### Which biaxial strain in the (10-10) plane gives SiC (P6_3mc) the volume per atom we want

The task is to find the biaxial strain in the (10-10) plane at which SiC (P6_3mc) has a volume per atom of 10.09 Å³, within 0.05 Å³. I use PBE calculations in VASP for it. Keep in mind that the setup allows -3, -1.5, 0, +1.5 and +3 % and nothing else.

At −3 %, the first run comes out at 9.98 Å³.

At this point the result is too low, and stretching a crystal usually gives it more volume. That points to −1.5 %, and the run there gives 10.24 Å³. Although 10.09 Å³ falls between the results for the neighbouring settings −3 % and −1.5 %, neither of them comes within the tolerance, so the search ends without a match. Of the two, −3 % comes closest with 9.98 Å³, and interpolating linearly between them puts the target near −2.4 %.